At what pressure does the band gap of WGePbO6 (P2) reach 3.36 eV, within 0.01 eV? Calculations with PBEsol in VASP answer this. The choice of setting is limited to 0, 0.5, 1 and 2 GPa.

At 0 GPa, the result is 3.39 eV.

The value from the first run is too high. That run used an extreme setting, so every remaining setting lies on one side. We try 1 GPa next and get 3.28 eV.

Assuming a straight line through the last two runs, the target falls at about 0.27 GPa. The nearest setting, 0.5 GPa, gives 3.34 eV.

The search ends without a match. The target, 3.36 eV, lies between the results for 0 GPa and 0.5 GPa, and both miss the tolerance. Closest: 0.5 GPa, giving 3.34 eV. Linear interpolation puts the target near 0.30 GPa.

The following table gathers the runs above in the order made.

```
pressure (GPa)  band gap (eV)
0                        3.39
1                        3.28
0.5                      3.34
```